In this example, the question is which of 9 crystals that contain tellurium has a minimum direct gap of 2.8 eV, within 0.1 eV. We calculate the minimum direct gap for one candidate at a time, using rSCAN in VASP. One detail to keep in mind is that the crystal structures were relaxed with PBEsol before these calculations were made.

We already know the mean atomic mass of all candidates. It is listed below.

```
candidate,mean atomic mass (u)
GeTeO4 (Cmmm),44.0
SnPb6Te7 (R-3),161.1
MgZn2CdTe4 (Pm),97.2
HgPb2Te2Se (P3m1),158.2
BaTeO3 (P2_1/m),62.6
Ge2SnTe2Se (P3m1),99.7
Zn2CdTe2Se (I-4m2),96.2
Zn2HgTe2Se (P3m1),110.9
Sr4GeTe4Se (R3m),101.2
```

What do earlier results for crystals that contain tellurium tell us? Mostly, a higher mean atomic mass goes together with a smaller minimum direct gap, and we will let this guide the choice.

The first candidate is MgZn2CdTe4, and its minimum direct gap comes out as 1.6 eV.

That falls short, so the next candidate is BaTeO3, with a lower mean atomic mass of 62.6 u. Its result is 2.8 eV.

This is the crystal we were looking for, so the search is finished.